The task is to find, among 9 crystals that contain silicon, a crystal with a volume per atom of 7.63 Å³, within 0.20 Å³. Candidates are calculated one at a time with PET-OMat-S in UPET. The table below gives the known mean atomic mass of each candidate.

```
candidate   structure  mean atomic mass (u)
MoSiGe           I4mm                  65.6
Cu2SiP2Cl2       Fmm2                  41.1
NbCoSi2          Pmmm                  52.0
SiC4             R-3m                  15.2
CoIr3Si4           Pm                  93.5
Si2GeC3            Cm                  27.5
TiSi2            Immm                  34.7
LaNiSi2          Cmcm                  63.4
SiO2           P3_121                  20.0
```

Earlier results for crystals that contain silicon show that a higher mean atomic mass mostly comes with a larger volume per atom. This trend guides the choice of candidates.

Candidate 1 is LaNiSi2, and the result is 18.01 Å³.

Too high. Moving to a lower mean atomic mass, the next candidate is SiC4 (15.2 u), with a result of 7.65 Å³.

This matches the target within the tolerance, so this crystal is the one sought.